## The density of states near the Fermi level of crystals of three elements: selection of a crystal with the wanted value

The density of states near the Fermi level is calculated with rev-vdW-DF2 in Quantum ESPRESSO for one candidate at a time, until one of 13 crystals of three elements gives 0.46 states/eV per atom within 0.02 states/eV per atom.

Each candidate is listed below together with its known mean atomic mass.

```
candidate  structure  mean atomic mass (u)
InCuBi          I4mm                 129.1
BSbP2          P-3m1                  48.6
Ga2PN           Amm2                  46.1
GeTe3S            Cm                  97.5
Si4GeC3         P3m1                  27.6
PtWS4          P-3m1                  84.5
VGe2As           R3m                  67.8
MgCdTe2        P-6m2                  98.0
Si4GeC3         Pmm2                  27.6
NbBiCl          P3m1                 112.4
PtReS4          C2/m                  84.9
IN2O            R-3m                  42.7
In2CuAg         P4mm                 100.3
```

Earlier results for crystals of three elements show that those with a higher mean atomic mass mostly have a higher density of states near the Fermi level. This is used to guide the choice of candidates.

The search starts with PtReS4, for which 0.52 states/eV per atom is obtained.

Since the value is too high, VGe2As is calculated next for its lower mean atomic mass of 67.8 u. The result is 0.64 states/eV per atom.

VGe2As does not follow the rule of thumb, as its result moved away from the target. The mean atomic mass thus does not account for everything, and the search is continued. Since the value is too high, IN2O is calculated next for its lower mean atomic mass of 42.7 u. The result is 0.47 states/eV per atom.

The crystal sought is thus identified after three runs.